## Which of the crystals of space group P6_3/mmc reaches the wanted density of states near the Fermi level

The aim is to find, among 9 crystals of space group P6_3/mmc, a crystal whose density of states near the Fermi level is 0.389 states/eV per atom to within 0.020 states/eV per atom. The density of states near the Fermi level was computed with RPBE in SIESTA, one candidate at a time. The crystal structures used here had been relaxed beforehand with PBEsol. The mean atomic mass of every candidate is known in advance and is listed below.

```
candidate,mean atomic mass (u)
FeRu3,89.8
Zr2AlN,55.9
MnZn3,62.8
MnIr3,157.9
Ti3Sn,65.6
Zr2TiN,61.1
MnRu3,89.5
Zr2CrN,62.1
Zr2VN,61.8
```

For crystals of space group P6_3/mmc, earlier results indicate that the density of states near the Fermi level is mostly higher where the mean atomic mass is higher. The choice of candidates follows this trend. Starting with Zr2VN, we obtain a density of states near the Fermi level of 0.898 states/eV per atom. This is too high, so the next candidate should have a lower mean atomic mass. We chose Zr2AlN, with a mean atomic mass of 55.9 u, which gives 0.376 states/eV per atom. With this result, the crystal is identified after two runs.